Among 11 crystals of space group I-42m, which one has a minimum direct gap of 1.0 eV, within 0.1 eV? I find out with LDA calculations in the unnamed code, one crystal at a time. The table below lists the formation energy of each candidate, taken from earlier calculations.

```
candidate,formation energy (eV/atom)
SrCaPb2O6,-1.98
Cs2RbTaO8,-1.72
SrHfAl2O6,-3.42
SrCaSn2O6,-2.56
SrZrAl2O6,-3.43
Cs2RbTaS8,-0.97
LuScAl2O6,-3.55
SrTiAl2O6,-3.22
LaLuAl2O6,-3.65
SrAl2SnO6,-2.85
LuYAl2O6,-3.65
```

I choose the candidates using a trend from earlier results: among crystals of space group I-42m, the minimum direct gap is mostly smaller where the formation energy is higher.

I begin the search with LuYAl2O6 and obtain 3.7 eV. Too high. The next candidate should have a higher formation energy, so I pick Cs2RbTaO8 (-1.72 eV/atom), which gives 3.6 eV. This is too high, so I take a crystal with a higher formation energy next: Cs2RbTaS8, whose formation energy is -0.97 eV/atom. It gives 1.0 eV. So this crystal is the one I wanted, and I stop here.